The biaxial strain in the (001) plane giving a density of 10.953 g/cm³ ± 0.020 g/cm³ for TaCo6Mo (P4/mmm) is sought. Runs are made with PBE in VASP 6.6.1. No settings other than 0, +1.5, +3 and +4.5 % can be run.

The first run is made at 0 %. Result: 11.129 g/cm³. The value so far is too high. Since stretching a crystal usually lowers its density, the next setting was taken on the side this indicates: +1.5 %, which gave 10.954 g/cm³. The result lies within the tolerance of the target, so the search was ended after two runs.